### On the shear strain between [001] and [110] required for a prescribed mean nearest-neighbour distance of VMn (CsCl type)

Calculations with TPSS in VASP 6.6.1 are used to find the shear strain between [001] and [110] at which the mean nearest-neighbour distance of VMn (CsCl type) is 2.4468 Å, within 0.0030 Å. The set of settings at which runs are possible is limited to 0, +1.8, +3.6 and +5.4 %.

The first run, at 0 %, gives 2.4684 Å. The search began at an extreme of the available settings. The value obtained there was too high, which leaves only settings on one side. Of these, +3.6 % is taken next and gives 2.4266 Å. A linear estimate from the last two runs gives about +1.9 %. Since +1.8 % is the nearest available setting, it is used next, yielding 2.4476 Å. The result is within the tolerance, so the search is complete after three runs.